For MgCo6Ge6 (P6/mmm), the biaxial strain in the (10-10) plane is to be found at which the density equals 7.94 g/cm³ to within 0.01 g/cm³. The question is answered by calculations with SevenNet-0, using SevenNet. No settings other than -1, -0.5, 0, +0.5 and +1 % were considered in the calculations.

A first run is made at 0 %. It gives 7.88 g/cm³. The next run used -0.5 %, which gave 7.91 g/cm³. This setting was chosen on the side indicated by physics, since stretching a crystal usually lowers its density and the preceding value was too low.

By a linear estimate from the last two runs, the target lies at about -1.00 %. The run is made at the nearest available setting, -1 %, and gives 7.94 g/cm³. The deviation from the target is within the tolerance. The search was therefore closed.